## Target formation energy within crystals that contain aluminium

Calculations with PBEsol+D3 in SIESTA 5.4.2, one candidate at a time, look for a formation energy of -3.142 eV/atom within 0.090 eV/atom among 12 crystals that contain aluminium. Earlier calculations give the mean nearest-neighbour distance of each candidate:

| candidate | structure | mean nearest-neighbour distance (Å) |
|---|---|---|
| Al2O3 | C2/m | 1.79 |
| Al6SbAs3N2 | P3m1 | 2.20 |
| Al2SeS | P6_3mc | 2.39 |
| Al3In2As3P2 | R3m | 2.46 |
| Rb2AlAuF6 | Fm-3m | 2.13 |
| AlAgO2 | I-42d | 1.92 |
| AlGa2In3N6 | Cm | 1.97 |
| AlGaIn2Se6 | P-6m2 | 2.57 |
| Al2CS | P3m1 | 2.04 |
| AlGaCu2Se4 | I-4 | 2.40 |
| AlTlAsP | R3m | 2.44 |
| Al6SbAs3P2 | Cm | 2.43 |

In earlier results for crystals that contain aluminium, mean nearest-neighbour distances and formation energies mostly rise together: a larger mean nearest-neighbour distance usually means a higher formation energy. This guides the choice. For AlTlAsP, the first candidate, formation energy is -0.115 eV/atom. The result is too high, which points to a smaller mean nearest-neighbour distance. The next candidate is therefore Al2O3, with a mean nearest-neighbour distance of 1.79 Å, and it gives -3.116 eV/atom. This crystal is the one looked for, and the search ends here.